The task was to find which of 9 films that contain strontium has a minimum direct gap of 3.1 eV, within 0.1 eV. The minimum direct gap was calculated for one candidate at a time with PBEsol in CP2K. Values of mean nearest-neighbour distance for all candidates, taken from previous calculations, were as follows.

| candidate | crystal structure | film | mean nearest-neighbour distance (Å) |
|---|---|---|---|
| Rb3Sr3Se2C3O7F3(11-20) | – | 8 Å, Se at the surface | 1.895 |
| RbSrCO3F(11-20) | – | 8 Å, O at the surface | 1.844 |
| Sr3Cd2S5(001) | – | 15 Å, Cd at the surface | 2.797 |
| SrTa2O6(10-11) | P-31m | 10.4 Å | 1.966 |
| SrC2(110) | I4/mmm | 5.8 Å | 1.761 |
| Sr2TiO4(100) | I4/mmm | 3.9 Å | 2.047 |
| SrS(001) | – | 15 Å, Sr at the surface | 2.968 |
| BaSrSnO4(001) | – | 13 Å, Sr at the surface | 2.253 |
| Sr3Pb2S5(001) | – | 15 Å, Pb at the surface | 2.891 |

Among films that contain strontium, earlier data showed mean nearest-neighbour distance and minimum direct gap mostly moving in opposite directions: a larger mean nearest-neighbour distance usually meant a smaller minimum direct gap. Candidates were picked accordingly.

1. The search started with Sr3Cd2S5(001), which gave 0.9 eV.
2. To bring the value up, a smaller mean nearest-neighbour distance was needed. RbSrCO3F(11-20), at 1.844 Å, was calculated and returned 3.6 eV.
3. A straight line through the last two results put the target at a mean nearest-neighbour distance of about 2.020 Å. Of the remaining candidates, Sr2TiO4(100) came nearest (2.047 Å) and gave 3.2 eV.

This crystal matched the requirement, and the search ended after three runs.